Among 9 films with (10-10) faces, we look for one with a work function of 3.28 eV within 0.10 eV. PBE calculations in SIESTA 5.4.2 handle one candidate after the other.

From earlier calculations, the mean nearest-neighbour distance of every candidate is known:

| candidate | crystal structure | film | mean nearest-neighbour distance (Å) |
|---|---|---|---|
| ZrN(10-10) | NiAs type | 11.0 Å | 2.258 |
| Pt3Pb2Sb(10-10) | – | 11 Å, Sb at the surface | 2.806 |
| CuAuSn2(10-10) | – | 7 Å, Sn at the surface | 2.668 |
| CaMg2(10-10) | – | 11 Å, Ca at the surface | 3.216 |
| InCuO2(10-10) | R-3m | 4.8 Å | 1.904 |
| ZrHf(10-10) | R-3m | 4.5 Å | 2.977 |
| AuS(10-10) | – | 10 Å, S at the surface | 2.409 |
| AuSn(10-10) | NiAs type | 11.5 Å | 2.850 |
| IrRu4(10-10) | – | 12 Å, Ir at the surface | 2.636 |

For films with (10-10) faces, earlier results link a larger mean nearest-neighbour distance to a smaller work function in most cases, and the choice of the next candidate follows this trend.

CaMg2(10-10) comes first and gives a work function of 2.22 eV.

To raise the value, the next candidate is AuSn(10-10), with a smaller mean nearest-neighbour distance of 2.850 Å. It gives 4.15 eV.

From a straight line through the last two points, the target lies at a mean nearest-neighbour distance near 3.015 Å. The nearest remaining crystal, ZrHf(10-10) at 2.977 Å, returns 3.31 eV.

This crystal meets the target, and the search ends.